I looked for the biaxial strain in the (001) plane at which the Fermi velocity of Pt3Rh (Cu3Au type) hits 3.291 ×10⁵ m/s (tolerance 0.005 ×10⁵ m/s), using r2SCAN-L in VASP. Runs are only available at -1.2, 0, +1.2 and +2.4 %.

The first run, at 0 %, gives 3.276 ×10⁵ m/s. Too low. With one point the direction is unclear, so a second run at +1.2 % gives 3.199 ×10⁵ m/s. Wrong way. Going to the other side, -1.2 % gives 3.288 ×10⁵ m/s. Close enough to 3.291 ×10⁵ m/s, so that ends the search after three runs.